### Search over strain along [010] under uniaxial stress for the minimum direct gap of ZnCdSeS (Pmc2_1)

At which strain along [010] under uniaxial stress does ZnCdSeS (Pmc2_1) have a minimum direct gap of 0.976 eV? Tolerance 0.006 eV. Runs use PBEsol in ABINIT. The available settings are -1.2, 0, +1.2 and +2.4 %. Nothing in between can be run.

At 0 % the value is 0.944 eV.

Too low. Probe at -1.2 % to find the direction. It gives 0.977 eV.

This is within the tolerance of the target. The search ends.